### Finding the pressure at which Cs2LiInI6 (P4/mmm) reaches a wanted volume per atom

We look for the pressure at which Cs2LiInI6 (P4/mmm) has a volume per atom of 41.60 Å³ (to within 0.20 Å³), using PBE in SIESTA. Runs can be performed at 0, 0.5, 1 and 2 GPa, but not at any intermediate setting.

We start at 0 GPa, which gives 42.67 Å³. So far the value is too high. We know that pressure lowers the volume per atom, so the search continues with 0.5 GPa and obtains 41.46 Å³. That result meets the target of 41.60 Å³ within the tolerance, and we stop after two runs. To hit 41.60 Å³ exactly, interpolation suggests a setting of about 0.442 GPa.